The strain along [0001] under uniaxial stress is sought at which GaIn3TeSe3 (P3m1) has a transverse strain of -0.16 %, with a tolerance of 0.02 %. Calculations with PBE+D3(BJ) in VASP 6.6.1 decide the question. Only the settings -2, -1, +1 and +2 % can be computed.

A first calculation at +2 % returns -0.23 %. Present result: too low. Relevant relation: a crystal that is stretched in one direction usually shrinks across it. Next setting: +1 %. Result at +1 %: -0.12 %. None of the available settings gives a result within the tolerance of the target value. The results for +1 % and +2 %, which are neighbours, enclose -0.16 %. The closer one belongs to +1 % and amounts to -0.12 %. Linear interpolation places the target at about +1.4 %.